# Finding the biaxial strain in the (001) plane at which SiGeSn2O8 (Pm) has the desired band gap

The aim is to find the biaxial strain in the (001) plane at which the band gap of SiGeSn2O8 (Pm) comes to 2.88 eV, within 0.01 eV. Calculations with HSE06@PBE in GPAW 26.7.0 are used for this. Before these calculations, the structures were relaxed with PBE, which is not the method used here. Runs can be carried out at the following settings only: 0, +0.5, +1 and +1.5 %.

At 0 %, the first calculation yields 2.94 eV. Since the first run was made at an extreme setting and returned a value that was too high, the search can continue in one direction only. The next run used +0.5 % and gave 2.88 eV. This value meets the tolerance, and no further runs are needed.